Calculations with PBE in CP2K were used to determine the biaxial strain in the (0001) plane at which the volume per atom of CoTe (NiAs type) reaches 17.811 Å³, within 0.030 Å³. No settings other than -1.5, -0.75, 0, +0.75 and +1.5 % were considered in the calculations.

A first run is made at +1.5 %. It gives 18.413 Å³.

The next run used +0.75 %, which gave 18.250 Å³. This setting was chosen on the side indicated by physics, since stretching a crystal usually gives it more volume and the preceding value was too high.

The target is estimated at about −1.27 % by a straight line through the two latest runs. The nearest setting that can be used is −1.5 %, and it gives 17.793 Å³.

The target 17.811 Å³ is thereby reached within the tolerance, and no further runs were made.